The aim here is to find the share of N replaced by As at which GaN (wurtzite) attains a Debye temperature of 327.2 K, to within 10.0 K. The answer comes from calculations with PET-MAD-S 1.6, run in UPET. Calculations are available only at the following settings: 0, 16.7, 66.7, 83.3 and 100 %.

Starting at 83.3 % gives a value of 354.4 K. This is too high, and a single run does not show which way to go, so a second run is made at 16.7 %. It gives 540.6 K. A linear estimate from the two most recent results points to roughly 93 %. The closest setting that can be used is 100 %, and it yields 321.8 K. The result falls within the tolerance, which concludes the search.